Calculations with CHGNet 0.3.0 in the chgnet package are used to identify the strain along [010] under uniaxial stress that brings the mean nearest-neighbour distance of Al2Ga2AsP3 (Amm2) to 2.3854 Å, within 0.0005 Å. Only the settings -2.4, -1.2, 0, +1.2 and +2.4 % are accessible to calculation.

The search begins at +2.4 %, where the result is 2.3927 Å. It is known that stretching a crystal usually moves its atoms apart. As the value at this stage is too high, the search proceeds to 0 %, which gives 2.3894 Å.

A straight line through the last two runs reaches the target at about -2.9 %. The nearest available setting is -2.4 %, which gives 2.3832 Å. A straight line fitted to the last two values meets the target at approximately -1.5 %. The run at -1.2 %, the setting closest to this estimate, returns 2.3852 Å. With this result the target of 2.3854 Å is met within the tolerance, and the search is complete.

The runs described above are listed in the following table in the order in which they were carried out.

\begin{tabular}{lr}
\hline
strain (\%) & mean nearest-neighbour distance (Å) \\
\hline
2.4 & 2.3927 \\
0 & 2.3894 \\
-2.4 & 2.3832 \\
-1.2 & 2.3852 \\
\hline
\end{tabular}